This section searches for the biaxial strain in the (0001) plane at which BiFeO3 (R3c) has a maximum atomic spin moment of 2.566 μB, within 0.004 μB. The runs use PBEsol in the unnamed plane-wave code. No values are stored for settings other than -1.5, -1, -0.5 and 0 %.

The first run, at 0 %, gives 2.598 μB. Starting from an end of the range produced a value that was too high, so all remaining candidates lie on one side. Next in line is -1 %, with a result of 2.540 μB. Following a straight line through the last two points, the target should be reached near -0.55 %. At -0.5 %, the closest available setting, the result is 2.565 μB. Since this lies within the tolerance of the target, no further runs are needed.